Which of 10 crystals of space group P3m1 has an effective electron mass of 0.59 mₑ, within 0.02 mₑ? The effective electron mass is calculated with PBE in CP2K, one candidate at a time.

Here is the band gap for each candidate, taken from earlier calculations.

\begin{tabular}{lr}
\hline
candidate & band gap (eV) \\
\hline
GaInBN3 & 0.68 \\
Al2InAs3 & 0.60 \\
LaSc2BiO6 & 1.70 \\
AlInP2 & 1.39 \\
Sr2SbCl & 1.28 \\
ZnSnO2 & 0.55 \\
Al2InP3 & 1.35 \\
Sn2PbC3 & 0.38 \\
Zn6TeSe5 & 0.35 \\
Al2InSb3 & 0.43 \\
\hline
\end{tabular}

The choice is guided by a trend seen earlier for crystals of space group P3m1: those with a larger band gap tend to have a larger effective electron mass.

First up is Sr2SbCl, which gives 0.28 mₑ. Below target. Next is LaSc2BiO6, chosen for its larger band gap (1.70 eV), and it gives 0.60 mₑ. This crystal fits the target, and the search ends here.